Finding the pressure that gives TiWO5 (I4mm) its desired lattice parameter c

The aim here is to find the pressure at which TiWO5 (I4mm) attains a lattice parameter c of 8.10 Å, to within 0.20 Å. The answer comes from calculations with PBE, run in GPAW. Calculations are available only at the following settings: 0, 5, 10 and 20 GPa.

Starting at 0 GPa gives a value of 9.28 Å. It is well established that pressure usually shortens the lattice parameters. As the current result was too high, the setting 10 GPa was the sensible next choice, and it returned 8.71 Å. A straight line through the previous two results meets the target at approximately 20.7 GPa. Running at the nearest available setting, 20 GPa, gives 7.73 Å. No setting met the target. The results at 10 GPa and 20 GPa, which are neighbouring settings, bracket 8.10 Å, yet neither lies within the tolerance. The closer of the two is 20 GPa, at 7.73 Å, and a straight-line interpolation between them reaches the target near 16.2 GPa.